The thickness of a film with (0001) faces at which SiO2 (P3_221) reaches a given band gap

Target: a band gap of 3.67 eV for SiO2 (P3_221), within 0.01 eV. Variable: thickness of a film with (0001) faces. Method: PBEsol in VASP. Only the following settings are available: 5.5, 9.1, 12.7 and 16.4 Å.

Start at 16.4 Å. Result: 3.77 eV.

A value that is too high at an end setting leaves one direction open. The search takes that direction. 9.1 Å gives 3.67 eV.

This lies within the tolerance. The search ends.